Here is the question. At which pressure does the mean nearest-neighbour distance of LaCuO2 (R-3m) reach 1.935 Å, within 0.003 Å? We answer it with PBEsol calculations in VASP. The catch is that runs exist for 0, 4, 8 and 16 GPa and for nothing in between.

We start at 0 GPa. The result is 1.952 Å.

The value came out too high. What we know is that pressure usually brings the atoms closer together. So 4 GPa is the sensible next step. It gives 1.934 Å.

That result falls inside the tolerance. The search ends here, with two runs in total.